Crystals that contain barium: looking for a given maximum zone-centre phonon frequency without LO shift

This search goes through 8 crystals that contain barium to find one with a maximum zone-centre phonon frequency without LO shift of 234.4 cm⁻¹ within 20.0 cm⁻¹. Candidates are calculated one by one using PBE in the unnamed code.

Earlier calculations give the mean nearest-neighbour distance for each of the candidates, as listed below.

| candidate | mean nearest-neighbour distance (Å) |
|---|---|
| BaPd2As2 (P4/mmm) | 2.761 |
| BaIF (P4/nmm) | 3.009 |
| BaTiO3 (R3m) | 2.052 |
| BaSrGe2O6 (P4/mmm) | 2.103 |
| BaCdBiF (P4/nmm) | 2.878 |
| BaGeO3 (R32) | 2.089 |
| Ba2TiPbO6 (P4mm) | 2.153 |
| Ba2CaCl6 (I4/mmm) | 2.871 |

For crystals that contain barium, earlier results suggest that the mean nearest-neighbour distance and the maximum zone-centre phonon frequency without LO shift move in opposite directions: a larger mean nearest-neighbour distance mostly means a lower maximum zone-centre phonon frequency without LO shift. The choice of candidate follows this rule.

The search begins with Ba2CaCl6. Its maximum zone-centre phonon frequency without LO shift is 317.2 cm⁻¹. That is too high, so we move to a crystal with a larger mean nearest-neighbour distance: BaIF, at 3.009 Å. It gives 238.8 cm⁻¹. Its value is close enough to 234.4 cm⁻¹, which makes it the crystal we wanted. The search took two runs.